**Effect of shear strain between [001] and [100] on the minimum direct gap of Ba2CaTi3O9 (Cmmm)**

Target: a minimum direct gap of 1.831 eV for Ba2CaTi3O9 (Cmmm), within 0.006 eV. Setting varied: shear strain between [001] and [100]. Method: PBEsol in Quantum ESPRESSO. The data set covers 0, +1.2, +2.4 and +3.6 % and no other settings.

We start at +2.4 %. This gives 1.880 eV. This is above the target, and the direction is not yet known. The next run is at +1.2 % and gives 1.921 eV.

By a straight line through the last two points, the target lies at about +3.8 %. Nearest setting: +3.6 %. Result: 1.831 eV. The result is within the tolerance, so no further run is needed.